The target is a strain normal to the plane of 0.775 % for ZrRu (CsCl type), within 0.200 %. The setting to vary is biaxial strain in the (001) plane. Each run uses PET-OMAD-S in UPET. The settings at which a calculation may be performed are restricted to -2.4, -1.2, +1.2 and +2.4 %.

Start at −2.4 %. The result is 1.821 %. So far the result was too high. It is known that a crystal that is stretched in a plane usually gets thinner across it. That pointed to −1.2 % as the next setting. The run gave 0.855 %. The target is met within the tolerance. That ends the search after two runs.